The task: find, among 12 crystals with the rock-salt structure, a crystal whose Debye temperature equals 332.70 K to within 10.00 K. r2SCAN+D3(BJ) calculations in GPAW handle one candidate at a time. We start from the volume per atom of the candidates, which earlier calculations provide and the following table shows.

| candidate | volume per atom (Å³) |
|---|---|
| NaH | 13.4 |
| CdS | 19.9 |
| CsCl | 41.8 |
| NaF | 12.0 |
| RbCl | 35.1 |
| CdSe | 22.5 |
| KH | 21.5 |
| KCl | 29.9 |
| HgTe | 27.8 |
| AgCl | 20.8 |
| ZnSe | 18.4 |
| CuTe | 19.9 |

Earlier results on crystals with the rock-salt structure guide the search. In that group, crystals whose volume per atom is larger mostly have a lower Debye temperature. The first candidate is NaH, and its Debye temperature comes out as 547.82 K. We need a larger volume per atom and take KCl, with 29.9 Å³. It returns 247.96 K. Fitting a straight line to the last two results places the target at a volume per atom of about 25.2 Å³. HgTe, at 27.8 Å³, is the closest of those left, and its result is 159.05 K. Contrary to the rule, HgTe lands further from the target, so other factors besides the volume per atom matter. We continue. Since the value is too low, we choose ZnSe, with a smaller volume per atom of 18.4 Å³, and obtain 327.56 K. That matches the target 332.70 K within the tolerance, and the search stops at this crystal after four runs.